The shear strain between [0001] and [1-100] is varied until the basal-plane lattice thermal conductivity at 300 K of GaN (wurtzite), calculated with PET-OMAD-S in UPET 0.3.1, lies within 1 W/(m K) of 200 W/(m K). Calculations are available only at 0, +1.5, +3 and +4.5 %.

The first run, at 0 %, gives 212 W/(m K).

At the first setting, which lies at one end of those available, the value is too high. It follows that the next candidate is +1.5 %. This run gives 207 W/(m K).

The last two runs, joined by a straight line, point to about +3.6 %. At +3 %, the nearest available setting, the value is 204 W/(m K).

A linear estimate from the last two runs puts the target near +5.0 %. The closest available setting is +4.5 %, which gives 200 W/(m K).

That is close enough to 200 W/(m K). The search needed four runs in all.

Below, each run appears in the order in which it was made.

| strain (%) | basal-plane lattice thermal conductivity at 300 K (W/(m K)) |
|---|---|
| 0 | 212 |
| 1.5 | 207 |
| 3 | 204 |
| 4.5 | 200 |